We look for the share of W replaced by Mo that brings the lattice parameter a of W2Te3Se (single layer) to 3.441 Å within 0.003 Å, calculating with MACE-MPA-0 in MACE. The possible settings for a run are limited to 0, 25, 50, 75 and 100 %, so the answer has to be found among these values.

At 100 %, the starting point, the calculation gives 3.378 Å.

At the outer end of the range, the first run fell short of the target. This leaves one direction open, and the protocol continues with 75 %. The value obtained there is 3.424 Å.

The last step was not yet far enough. The next setting, 25 %, lies beyond it and gives 3.429 Å.

The value moved toward the target but did not reach it. Going further, to 0 %, gives 3.439 Å.

The result lies close enough to the target of 3.441 Å, and the search stops after four runs.